The task is to find, among 9 films with (100) faces that contain arsenic, a crystal with an electron affinity of 4.925 eV, within 0.030 eV. The electron affinity is computed for one candidate after another, using LDA in SIESTA. The geometries used here come from an earlier relaxation with PBEsol. Earlier calculations provide one number per candidate, the band gap. The table shows them.

| candidate | crystal structure | film | band gap (eV) |
|---|---|---|---|
| Ga2AsCl(100) | Pmn2_1 | 4.0 Å | 1.2 |
| Ga4InAs5(100) | I-4 | 18.2 Å | 0.8 |
| AlGaInAs3(100) | Imm2 | 6.2 Å | 0.2 |
| Al5As4P(100) | I-4m2 | 8.0 Å | 1.1 |
| In3AsN2(100) | Imm2 | 5.6 Å | 0.6 |
| Ga3AsN2(100) | Imm2 | 5.1 Å | 0.9 |
| AlGa4As3P2(100) | I-4m2 | 5.9 Å | 0.2 |
| Al2InSbAs2(100) | Imm2 | 8.4 Å | 0.9 |
| In5SbAs4(100) | I-4m2 | 4.4 Å | 1.2 |

Earlier results for films with (100) faces that contain arsenic show a trend. Those with a larger band gap mostly have a smaller electron affinity. We use this to guide the choice.

1. The first candidate is In5SbAs4(100). Its electron affinity comes out as 3.814 eV.
2. The result falls short of the target. The next candidate should have a smaller band gap. We take AlGaInAs3(100), whose band gap is 0.2 eV, and obtain 4.944 eV.

That is close enough to 4.925 eV. This crystal is our answer.